# Looking through films that contain nitrogen for a crystal of the right ionisation energy

Out of 11 films that contain nitrogen, which one has an ionisation energy of 5.26 eV, to within 0.09 eV? I calculated the candidates one by one with PBEsol in VASP 6.6.1.

The mean nearest-neighbour distance values below come from earlier calculations, one for each candidate.

<table>
<tr><th>candidate</th><th>crystal structure</th><th>film</th><th>mean nearest-neighbour distance (Å)</th></tr>
<tr><td>GaN(10-10)</td><td>wurtzite</td><td>11.0 Å</td><td>1.89</td></tr>
<tr><td>ScInPN(11-20)</td><td>R3m</td><td>5.6 Å</td><td>2.15</td></tr>
<tr><td>YSc4N5(100)</td><td>I4/m</td><td>3.6 Å</td><td>2.09</td></tr>
<tr><td>Sb3N5(001)</td><td>Cmcm</td><td>15.6 Å</td><td>2.04</td></tr>
<tr><td>Sc3Al2N5(001)</td><td>–</td><td>11 Å, Al at the surface</td><td>2.10</td></tr>
<tr><td>Sc4AlInN6(010)</td><td>C2/m</td><td>9.4 Å</td><td>2.07</td></tr>
<tr><td>SiGeN2O(010)</td><td>Cc</td><td>8.5 Å</td><td>1.69</td></tr>
<tr><td>Sc2AlGaN4(11-20)</td><td>P3m1</td><td>6.6 Å</td><td>1.92</td></tr>
<tr><td>YScInN3(010)</td><td>Imm2</td><td>9.4 Å</td><td>2.26</td></tr>
<tr><td>InN(10-10)</td><td>wurtzite</td><td>12.3 Å</td><td>2.11</td></tr>
<tr><td>Al2GaInN4(010)</td><td>Cm</td><td>4.8 Å</td><td>1.88</td></tr>
</table>

To choose the next candidate, it helps that for films that contain nitrogen a larger mean nearest-neighbour distance has mostly gone with a lower ionisation energy in earlier results.

1. For the first calculation I took Sc3Al2N5(001). The result is 5.37 eV.
2. That is too high, so the next candidate should have a larger mean nearest-neighbour distance: ScInPN(11-20), with 2.15 Å. It gives 4.86 eV.
3. A linear estimate based on the last two results points to a mean nearest-neighbour distance of around 2.11 Å. I took InN(10-10), whose mean nearest-neighbour distance of 2.11 Å is closest, and got 5.20 eV.

This crystal matches the target within tolerance, which ends the search.